Using Quantum ESPRESSO 7.5 at the PBEsol level, we search for the share of Pb replaced by Sr at which the maximum zone-centre vibration frequency of PbS (rock salt) equals 217.45 cm⁻¹ within 0.70 cm⁻¹. Calculations could be carried out only at 0, 25, 75 and 100 %.

The search starts at 0 % and returns 115.89 cm⁻¹. A result that is too low at the outermost setting leaves only one direction open. The subsequent run therefore used 25 %, for which the value was 215.35 cm⁻¹. The last step went in the right direction but not far enough, so the next run is made further on, at 75 %. It gives 215.67 cm⁻¹. The result approached the target without attaining it, and the next setting, 100 %, lies further on. It returns 217.49 cm⁻¹. The result agrees with the target of 217.45 cm⁻¹ within the tolerance, which concludes the search.

The table below lists each of the runs discussed, in the order of execution.

| share replaced (%) | max. vibration at Γ (cm⁻¹) |
|---|---|
| 0 | 115.89 |
| 25 | 215.35 |
| 75 | 215.67 |
| 100 | 217.49 |